Among 12 crystals of space group Cm, the one with a longitudinal speed of sound of 6.69 km/s, within 0.20 km/s, was sought. The longitudinal speed of sound was calculated for one candidate at a time at the PET-MAD-S 1.6 level with UPET. The following table lists the candidates together with their mean nearest-neighbour distance, taken from earlier calculations.

\begin{tabular}{lr}
\hline
candidate & mean nearest-neighbour distance (Å) \\
\hline
Ge2Sn3C & 2.3833 \\
Al3Ga2InP6 & 2.3738 \\
ZnAg2SnSe3S & 2.4529 \\
Ti2RuWO8 & 1.8780 \\
W4MoN5 & 2.1658 \\
Al4Sb2AsP & 2.4857 \\
AlGa3Sb3P & 2.5173 \\
ZnCd2HgSe4 & 2.5579 \\
GaGeSn2 & 2.7236 \\
Cd7Te5SeS & 2.7209 \\
Al2InB3N6 & 1.6582 \\
B8PN7 & 1.5768 \\
\hline
\end{tabular}

The choice of the next candidate was based on earlier results for crystals of space group Cm, according to which a larger mean nearest-neighbour distance is mostly accompanied by a lower longitudinal speed of sound. Initially, Cd7Te5SeS was calculated, and its longitudinal speed of sound was found to be 3.22 km/s. This result is too low, so a crystal with a smaller mean nearest-neighbour distance was chosen next: Al3Ga2InP6, whose mean nearest-neighbour distance is 2.3738 Å. It gave 6.32 km/s. The value being below the target, the next candidate was W4MoN5, which has a smaller mean nearest-neighbour distance (2.1658 Å). It gave 5.83 km/s. The result for W4MoN5 moved away from the target, contrary to the rule of thumb, which indicates that the mean nearest-neighbour distance is not the only factor. The search was nevertheless continued. Since the value fell short of the target, Ti2RuWO8, with a smaller mean nearest-neighbour distance of 1.8780 Å, was calculated next, yielding 6.57 km/s. With this value, the crystal sought was found, and no further candidates were examined.